## Progress report: searching crystals that contain germanium for a chosen effective hole mass

The question is which of 10 crystals that contain germanium has an effective hole mass of 0.41 mₑ, within 0.08 mₑ. We calculate the effective hole mass with OFR2 in VASP 6.6.1, one candidate at a time.

Below are the values of band gap for all candidates, as obtained in earlier calculations.

| candidate | structure | band gap (eV) |
|---|---|---|
| TiGeN2O | Cc | 2.7 |
| Be2SiGeP4 | I-4 | 0.9 |
| Lu4GeSnTe2 | I-4 | 0.4 |
| HfGeO4 | I4_1/amd | 4.3 |
| Zr4PdPt3Ge4 | P-43m | 1.0 |
| Be2SiGeAs2P2 | P1 | 0.8 |
| Nb4Co4Si3Ge | P-43m | 1.0 |
| Hf4PdPt3Ge4 | P-43m | 1.0 |
| Hf2SiGeO8 | I-4m2 | 5.0 |
| Be2SiGeAs4 | I-4 | 0.7 |

Earlier results for crystals that contain germanium show that those with a larger band gap mostly have a larger effective hole mass. We use this to guide the choice of candidates.

A first run for Be2SiGeAs2P2 yields 0.27 mₑ.

The target lies higher, so we went to a crystal with a larger band gap: Zr4PdPt3Ge4, at 1.0 eV, which gives 0.41 mₑ.

This crystal meets the target within the tolerance, so no further candidates were needed after two runs.